**Tuning the density of ZrTiVN (P-6m2) by biaxial strain in the (0001) plane**

At which biaxial strain in the (0001) plane does the density of ZrTiVN (P-6m2) come to 6.164 g/cm³, to within 0.010 g/cm³? Calculations with PBEsol in VASP 6.6.1 are used to find out. Permitted settings for the runs: -3, -2, -1 and 0 %.

A first calculation at 0 % yields 6.075 g/cm³. Given that the present value is too low and that stretching a crystal usually lowers its density, the appropriate next setting is −2 %. It gives 6.243 g/cm³. A straight line through the last two points meets the target at about −1.1 %, so the next run is at −1 %, the nearest available setting. It gives 6.159 g/cm³. This is within the tolerance, and the search ends.